**Determination of the biaxial strain in the (0001) plane at which MoC (WC type) attains a given density**

For MoC (WC type), the density depends on the biaxial strain in the (0001) plane. The aim is to find the setting that gives 8.61 g/cm³ within a tolerance of 0.02 g/cm³, and PET-OMAD-S calculations in UPET are used for this. Calculations can be carried out at the following settings only: -0.75, 0, +0.75 and +1.5 %.

The first run, at 0 %, gives 8.82 g/cm³. The next setting is fixed by the observation that stretching a crystal usually lowers its density. As the present value is too high, the run is made at +0.75 %. It gives 8.72 g/cm³. A straight-line estimate from the last two runs gives approximately +1.58 %. The nearest possible setting, +1.5 %, is taken, and a value of 8.62 g/cm³ results. Since this lies within the tolerance, no further run is needed.